### The thickness of a film with (010) faces at which TaNb2N3 (Amm2) reaches a chosen work function

We look for the thickness of a film with (010) faces that brings the work function of TaNb2N3 (Amm2) to 4.293 eV, allowing a deviation of 0.002 eV. Each run uses r2SCAN in the unnamed code. We are restricted to runs at 4.4, 5.9, 7.4 and 8.9 Å.

A first run is made at 4.4 Å, and it gives 4.008 eV. Next comes 7.4 Å, which gives 4.292 eV. It is chosen because the first run, made at the extreme setting, gave a value that was too low, so only settings on the opposite side are left to try. This meets the target of 4.293 eV within the tolerance, and the search ends.